Screening crystals of two elements for a target longitudinal speed of sound

Which of 11 crystals of two elements reaches a longitudinal speed of sound of 3.7 km/s within 0.2 km/s? We answer this by calculating each candidate in turn with rSCAN in GPAW 26.7.0. The known mean atomic mass of all candidates appears in the table below.

| candidate | structure | mean atomic mass (u) |
|---|---|---|
| AlAs | zinc blende | 51 |
| BaTe | rock salt | 132 |
| InAs | zinc blende | 95 |
| LaZn | CsCl type | 102 |
| TlCl | rock salt | 120 |
| RbI | rock salt | 106 |
| CuCl | zinc blende | 49 |
| GaP | R-3m | 50 |
| BaSe | rock salt | 108 |
| GaP | zinc blende | 50 |
| TlI | rock salt | 166 |

Earlier results for crystals of two elements show that those with a higher mean atomic mass mostly have a lower longitudinal speed of sound. This guides the choice of candidates.

1. RbI comes first and gives 2.3 km/s.
2. The value falls short, so we move to AlAs, with a lower mean atomic mass of 51 u. It returns 6.1 km/s.
3. A linear estimate from the last two results suggests a mean atomic mass of about 86 u. Among those left, InAs is nearest, at 95 u. Its result is 4.2 km/s.
4. Since the value lies above the target, we choose a higher mean atomic mass and calculate LaZn (102 u), which gives 3.6 km/s.

The search therefore ends with this crystal after four runs.